Adjusting the biaxial strain in the (001) plane to reach a target volume per atom in TiSi (Pnma)

Our goal is a volume per atom of 14.68 Å³ for TiSi (Pnma), within 0.02 Å³, and the setting we can change is the biaxial strain in the (001) plane. We find it by running r2SCAN+D3(BJ) calculations in the unnamed plane-wave code. It helps to know from the start that runs are possible only at -0.5, 0, +0.5 and +1 % and at no setting in between.

The first run, at -0.5 %, gives 14.35 Å³.

Let us use what we know from physics. The current value is too low, and stretching a crystal usually gives it more volume. That points us toward 0 %, and the calculation gives 14.46 Å³.

A straight line through the last two runs reaches the target at about +1.00 %. The nearest setting available is +1 %, and it gives 14.68 Å³.

This is within the tolerance, so we stop. In total the search needed three runs.